Matching a desired c-axis Drude plasma energy within a set of crystals of space group P4/mmm

The task is to pick, from 9 crystals of space group P4/mmm, a crystal with a c-axis Drude plasma energy of 6.82 eV within 0.07 eV. We calculate the c-axis Drude plasma energy with r2SCAN+rVV10 in the unnamed plane-wave code, one candidate at a time. Earlier calculations provide the Fermi velocity of each candidate, and we list these values here.

```json
[
  {"candidate": "AlNi2Cu", "mean Fermi velocity (×10⁵ m/s)": 4.719},
  {"candidate": "AlCuPt2", "mean Fermi velocity (×10⁵ m/s)": 6.594},
  {"candidate": "RhW", "mean Fermi velocity (×10⁵ m/s)": 8.002},
  {"candidate": "CuW", "mean Fermi velocity (×10⁵ m/s)": 5.209},
  {"candidate": "NbAlRh2", "mean Fermi velocity (×10⁵ m/s)": 6.074},
  {"candidate": "IrW", "mean Fermi velocity (×10⁵ m/s)": 8.496},
  {"candidate": "AlCuPd2", "mean Fermi velocity (×10⁵ m/s)": 7.376},
  {"candidate": "AlCuRh2", "mean Fermi velocity (×10⁵ m/s)": 2.896},
  {"candidate": "CoW", "mean Fermi velocity (×10⁵ m/s)": 6.100}
]
```

In earlier results for crystals of space group P4/mmm, the Fermi velocity and the c-axis Drude plasma energy mostly rise together, those with a higher Fermi velocity having a higher c-axis Drude plasma energy. We follow this trend in choosing. Starting with CoW, we obtain 5.59 eV. Since the result is too low, we move to IrW, whose Fermi velocity of 8.496 ×10⁵ m/s is higher. Its result is 6.84 eV. It matches the target of 6.82 eV, and the search stops with this crystal.